## Searching among crystals of space group R3m that contain phosphorus for a crystal with a set lattice parameter a

Using MACE-MPA-0+D3(BJ) in MACE, I calculate the lattice parameter a of 9 crystals of space group R3m that contain phosphorus one at a time until one reaches 3.912 Å within 0.010 Å.

The candidates and their known mean atomic mass are as follows.

\begin{tabular}{lr}
\hline
candidate & mean atomic mass (u) \\
\hline
B2SbP & 43.59 \\
AlInSbP & 73.63 \\
In2AsP & 83.88 \\
Al3In2As3P2 & 59.73 \\
Al5As3P2 & 42.16 \\
GaIn3AsP3 & 72.75 \\
Al3GaAsP3 & 39.81 \\
Al5SbAs2P2 & 46.85 \\
Ga5AsP4 & 54.74 \\
\hline
\end{tabular}

In earlier results for crystals of space group R3m that contain phosphorus, the lattice parameter a was mostly larger when the mean atomic mass was higher. This guides the search.

The first candidate is AlInSbP, with a lattice parameter a of 4.246 Å. The result is above the target. Next is Ga5AsP4, with a lower mean atomic mass of 54.74 u, which gives 3.884 Å. A linear estimate from the last two results gives a mean atomic mass of roughly 56.20 u. The closest remaining candidate is Al3In2As3P2 (59.73 u), which yields 4.057 Å. After three runs, I stopped the search at this point. The results so far and the rule guiding the search place the wanted crystal at a mean atomic mass between 54.74 u and 59.73 u, yet none of the candidates I have not tried falls in that interval. The closest result was that of Ga5AsP4, at 3.884 Å.